The minimum direct gap of Lu2Ti2O7 (Fd-3m) as a function of biaxial strain in the (001) plane

The aim is to find the biaxial strain in the (001) plane that brings the minimum direct gap of Lu2Ti2O7 (Fd-3m) to 3.89 eV, within 0.01 eV. Each run is an HSE06 calculation in VASP. The crystal structures had been relaxed with PBEsol before these calculations. For reference, the available settings are -3, -2, -1 and 0 %, and no others.

Starting at -1 %, the calculation gives 4.08 eV.

That lies too high. To see how the value responds, a second run follows at 0 %, giving 4.15 eV.

From the last two runs, a linear estimate gives roughly -3.7 %. The next run is at -3 %, the nearest available setting, with a result of 3.89 eV.

This lies within the tolerance, so the search ends after three runs.

The following table gathers these runs in the sequence in which they were performed.

\begin{tabular}{lr}
\hline
strain (\%) & minimum direct gap (eV) \\
\hline
-1 & 4.08 \\
0 & 4.15 \\
-3 & 3.89 \\
\hline
\end{tabular}